**Search for a given surface energy among films that contain chromium**

The question was which of 13 films that contain chromium had a surface energy of 1.3 J/m², within 0.1 J/m². The surface energy was calculated for one candidate at a time with CHGNet 0.3.0 in the chgnet package. The following table lists the mean nearest-neighbour distance of every candidate, as obtained in earlier calculations.

```
candidate       crystal structure    film  mean nearest-neighbour distance (Å)
CrSb(11-20)             NiAs type   8.0 Å                                2.712
CrAu4(110)                   I4/m   4.6 Å                                2.720
CrSb2(101)                 I4/mcm   4.3 Å                                2.892
CrAg2O2(10-10)              P-3m1  10.1 Å                                2.085
CrSe(10-10)             NiAs type   6.5 Å                                2.604
CrF2(001)                  P2_1/c   4.7 Å                                2.002
YCrO3(001)                   Pnma   5.2 Å                                2.022
CrB(001)                     Cmcm  10.1 Å                                1.956
NbCrP(001)                   Pnma   3.7 Å                                2.427
NbCrN(100)                 P4/nmm   7.5 Å                                2.049
CrSi2(0001)                P6_222   6.3 Å                                2.432
CrB2(11-20)                P6/mmm   7.4 Å                                1.868
VCrP2(010)                   Imm2   6.3 Å                                2.335
```

The search was guided by a trend seen earlier for films that contain chromium: where the mean nearest-neighbour distance was larger, the surface energy was mostly lower.

For the first candidate, CrAg2O2(10-10), the result was 0.7 J/m². The result was too low, so a crystal with a smaller mean nearest-neighbour distance was taken next: CrB2(11-20), whose mean nearest-neighbour distance is 1.868 Å. It gave 1.3 J/m². As this crystal met the target of 1.3 J/m², it was taken as the result of the search.